The aim here is to identify, among 9 crystals that contain aluminium, a crystal whose band gap equals 3.04 eV within 0.06 eV. Candidates are calculated one after another with vdW-DF-C09 in SIESTA 5.4.2. Prior to these calculations, all structures were relaxed with PBEsol.

The table below gives the mean atomic mass of every candidate, which is known in advance.

| candidate | structure | mean atomic mass (u) |
|---|---|---|
| AlInP2 | R3m | 51 |
| Nb3AlRu2 | P4/mmm | 85 |
| Al2Ga2P3Cl3 | C2 | 39 |
| Al2BAs3 | P3m1 | 48 |
| Al2BP3 | P3m1 | 26 |
| Al2BN3 | P3m1 | 18 |
| Al2CoIr | P4/mmm | 76 |
| GaAlP2 | P-4m2 | 40 |
| Al2BSb3 | P3m1 | 72 |

Earlier results for crystals that contain aluminium show that those with a higher mean atomic mass mostly have a smaller band gap, and this guides the choice of candidates. The search begins with Al2BP3, whose band gap is calculated to be 0.89 eV. The result lies below the target. A candidate with a lower mean atomic mass is therefore selected, namely Al2BN3, at 18 u, and its calculation yields 3.03 eV. The result matches the target of 3.04 eV, so this crystal is the one sought.